The task was to find the strain along [001] under uniaxial stress at which the volume per atom of TaFePb2O6 (Pmm2) reached 13.53 Å³, within 0.01 Å³. This was answered with calculations using MACE-MPA-0 in MACE 0.3.16. Only the settings -1, 0, +1 and +2 % were accessible to the calculations.

The search began with a run at +1 % and a result of 13.67 Å³.

So far the value had been too high. It is established that stretching a crystal usually gives it more volume, so -1 % was chosen for the next run, and it gave 13.53 Å³. This was within the tolerance, and the search ended there.